The band gap of crystals with the rock-salt structure: finding a suitable crystal

Which of 9 crystals with the rock-salt structure has a band gap of 1.874 eV, within 0.200 eV? To answer this, we calculate the band gap of one candidate after another with PBE+D3(BJ) in PySCF. The structures on which these results rest had been relaxed with PBEsol beforehand.

We have at our disposal the mean atomic mass of each candidate, listed in the table below.

| candidate | mean atomic mass (u) |
|---|---|
| KF | 29.05 |
| KCl | 37.27 |
| GaN | 41.87 |
| LiF | 12.97 |
| BaS | 84.70 |
| SrTe | 107.61 |
| BaSe | 108.15 |
| AgCl | 71.66 |
| AlN | 20.49 |

Since earlier results for crystals with the rock-salt structure show that a higher mean atomic mass mostly accompanies a smaller band gap, we let the mean atomic mass guide the choice.

1. We begin with KCl, for which the calculation gives 5.234 eV.
2. As the result is too high, we proceed to BaS, whose mean atomic mass of 84.70 u is higher. The calculation gives 2.195 eV.
3. The result exceeds the target. We therefore turn to SrTe, whose mean atomic mass is higher at 107.61 u, and obtain 1.770 eV.

The value is within the tolerance of the target, and this crystal is the one sought.